Searching crystals that contain titanium for a chosen Young's modulus

We searched 14 crystals that contain titanium for one with a Young's modulus of 88 GPa, within 10 GPa, computing the Young's modulus of each candidate in turn with PET-OMat-S in UPET. For each candidate the formation energy is already known from earlier calculations:

| candidate | formation energy (eV/atom) |
|---|---|
| TiC (rock salt) | −0.8672 |
| TiNb2MoN4 (P2/m) | −0.9557 |
| Ti2Ag2SiGe (Pmn2_1) | −0.2686 |
| HfTi6C7 (R-3m) | −0.8641 |
| Ti4NiPt3Si4 (P-43m) | −0.8948 |
| Zr3TiSi4Ge4 (C222) | −0.5093 |
| TiNbCoRu (P4mm) | −0.3404 |
| Ti3Ga2Cu3B (Amm2) | −0.1625 |
| TiTaPt2Si4 (P2/m) | −0.5288 |
| YTi2N (P6_3/mmc) | −0.7824 |
| TiCoAs (half-Heusler) | −0.8351 |
| TiCo6Si6 (P6/mmm) | −0.5659 |
| Ti4Si3Ge (P2/m) | −0.5176 |
| Ti2NbMoSi4 (Pmm2) | −0.3768 |

Since crystals that contain titanium with a higher formation energy have mostly shown a lower Young's modulus in earlier results, the candidates are chosen with this in mind.

The search began with Zr3TiSi4Ge4, with a result of 197 GPa. This is too high, so we turned to a crystal with a higher formation energy: TiNbCoRu, whose formation energy is −0.3404 eV/atom, gives 193 GPa. The result exceeds the target, so the next choice was Ti3Ga2Cu3B, with its higher formation energy of −0.1625 eV/atom. It gives 82 GPa. With this the target of 88 GPa is met within the tolerance, and this crystal is the answer.